The question addressed here is at which share of Te replaced by Se the density of Ag2HgSiTe3O (Cm) reaches 5.921 g/cm³, within 0.020 g/cm³, and it is answered by SevenNet-0 calculations in SevenNet. Calculations are available only at 0, 33.3, 66.7 and 100 %, so the answer can be given only in terms of these settings.

Starting at 66.7 %, the first run returns 6.010 g/cm³. With the value too high and only one point available, it is unclear which way the setting should move, so a further run is made at 33.3 %, where the result is 6.153 g/cm³. Drawing a straight line through the two most recent runs places the target at roughly 87 %, so the next run is made at the nearest available setting, 100 %, and gives 5.923 g/cm³. Since this agrees with the target of 5.921 g/cm³ within the tolerance, no further runs are needed.